Question: which of 16 crystals of space group I-42d reaches a band gap of 2.48 eV, within 0.10 eV? I answer it one calculation at a time, with mBEEF in VASP 6.6.1.

The volume per atom of every candidate is already known from earlier calculations. I list them here.

| candidate | volume per atom (Å³) |
|---|---|
| GaAlAs2 | 22.923 |
| LiGaSe2 | 23.400 |
| AgGaS2 | 21.833 |
| SiSnAs2 | 24.296 |
| GaAlP2 | 20.430 |
| ZnSiP2 | 18.867 |
| MgSiAs2 | 23.280 |
| AlCuS2 | 18.484 |
| SiPbAs2 | 25.434 |
| ZnGeP2 | 19.974 |
| LiGaS2 | 19.780 |
| Ga2GeSe | 23.863 |
| ZnSiAs2 | 21.532 |
| CdSiSb2 | 30.009 |
| Ga2GeS | 22.248 |
| ZnGeSb2 | 28.519 |

Among crystals of space group I-42d, a larger volume per atom has mostly gone with a smaller band gap in earlier results. This guides my choice.

1. SiSnAs2 comes first. It gives 0.00 eV.
2. Below target. The next choice is AlCuS2, with a smaller volume per atom of 18.484 Å³, giving 2.53 eV.

So this is the one, and I stop here.